### Finding a crystal with a specified minimum direct gap among crystals of space group R3m

Which of 13 crystals of space group R3m reaches a minimum direct gap of 5.24 eV, within 0.20 eV? We answer by computing candidates in turn with HSE06 in PySCF 2.15.1. The crystal structures were relaxed beforehand with PBEsol.

The following table gives the known mean atomic mass for all candidates.

```
candidate	mean atomic mass (u)
SrHfO3	62.8
Tl3SbO3	111.8
HgCdSe2	117.7
SrZrO3	45.4
AlInP2	50.9
Tl3AsS3	112.0
RbBrO3	42.7
AlIn3SbP3	73.3
CsBrO3	52.2
SrTiO3	36.7
SnPbTeSe	133.1
CdPbSeS	107.7
CdHgSeS	106.0
```

The choice of candidates follows a trend in earlier results for crystals of space group R3m. There, a higher mean atomic mass mostly comes with a smaller minimum direct gap.

1. The first candidate is SnPbTeSe. Its minimum direct gap comes out as 0.39 eV.
2. The value lies below the target, so we move to a lower mean atomic mass. CsBrO3 has 52.2 u and gives 5.37 eV.

This lies within the tolerance, so this crystal is the one looked for.